The target is a mean nearest-neighbour distance of 2.1965 Å for Ti2Ta2NbC5 (R3m), with a tolerance of 0.0007 Å. Runs with PBE in VASP are made at different values of the biaxial strain in the (0001) plane until it is met. No settings other than -1.5, -1, -0.5 and 0 % can be run.

The search begins at 0 %, which yields 2.2067 Å. Because stretching a crystal usually moves its atoms apart, the search can respond to a value that is too high in a definite way. It continues with −1 %. That run gives 2.1968 Å. This lies within the tolerance of the target, and the search ends.